Which of 11 crystals that contain yttrium has a density of 5.559 g/cm³, to within 0.100 g/cm³? To find out, the density is calculated for one candidate at a time with PET-OMAD-S in UPET 0.3.1. For every candidate, the mean atomic mass is known in advance:

| candidate | structure | mean atomic mass (u) |
|---|---|---|
| YCo2Si2 | I4/mmm | 52.59 |
| YAl2InN4 | Cm | 39.21 |
| YVAl6 | Cmcm | 37.72 |
| YCo3B2 | P6/mmm | 47.89 |
| YNb2V4Sn6 | C222 | 91.60 |
| LaYNb2O8 | C2 | 45.13 |
| YAl2InN4 | Pmmm | 39.21 |
| Y5AuTe4 | I4/m | 115.19 |
| Y2Zr2O7 | Fd-3m | 42.93 |
| YScN2 | P2/m | 40.47 |
| Y2TaAsO8 | Cm | 46.81 |

For crystals that contain yttrium, past results indicate that the mean atomic mass and the density tend to rise together. A higher mean atomic mass therefore points to a higher density, which informs the next choice.

The search opens with Y5AuTe4, and the result is 6.960 g/cm³. That is too high, so the next candidate should have a lower mean atomic mass: YNb2V4Sn6, with 91.60 u. It gives 8.019 g/cm³. YNb2V4Sn6 goes the wrong way, which shows that the mean atomic mass alone does not decide the outcome. The search continues. Since the value is above the target, a crystal with a lower mean atomic mass comes next. YScN2, whose mean atomic mass is 40.47 u, yields 5.277 g/cm³. A straight line through the last two points suggests a mean atomic mass near 45.73 u. Of those left, LaYNb2O8 (45.13 u) comes closest, and yields 5.780 g/cm³. A linear estimate from the two latest results places the target at about 43.08 u in mean atomic mass. Y2Zr2O7, at 42.93 u, is the closest remaining candidate, giving 5.535 g/cm³. That settles it: this is the crystal that meets the target of 5.559 g/cm³.